Our target is a formation energy of -1.40 eV/atom, with a tolerance of 0.05 eV/atom. The candidates are 14 crystals that contain vanadium. We compute their formation energies one by one with PBE in Quantum ESPRESSO. The table lists the mean nearest-neighbour distance of each candidate. These values come from earlier calculations.

```
candidate  structure  mean nearest-neighbour distance (Å)
Hf3VB4            Pm                               2.1321
V2AlC       P6_3/mmc                               2.1967
VInC2            R3m                               1.9578
Ca3VAs2C       P-6m2                               2.5943
VN         NiAs type                               2.0536
VNi4Mo          C2/m                               2.5379
ScVSn2O6      P4/mmm                               2.0882
TiNbVN3         P3m1                               2.1331
Nb5VSn2        P-4m2                               2.6903
VWN2        P6_3/mmc                               2.1027
Ti2VSi5Ge       I4mm                               2.6267
VAl3          I4/mmm                               2.6628
VInAsN          P3m1                               2.2694
Na2VPtO4        C2/m                               1.9484
```

Among crystals that contain vanadium, a larger mean nearest-neighbour distance mostly goes with a higher formation energy. This is known from earlier results. It helps us choose the next candidate.

The first candidate is TiNbVN3. Its formation energy comes out as -1.23 eV/atom.

This is too high. So we choose a crystal with a smaller mean nearest-neighbour distance: VN, with 2.0536 Å. It gives -1.08 eV/atom.

The rule of thumb fails for VN. Its result lies further from the target. The mean nearest-neighbour distance is only a rough guide, and we continue. We are above the target. We therefore move to a smaller mean nearest-neighbour distance. The candidate Na2VPtO4 has 1.9484 Å and gives -1.43 eV/atom.

The result for Na2VPtO4, -1.43 eV/atom, meets the target of -1.40 eV/atom. The search took three runs.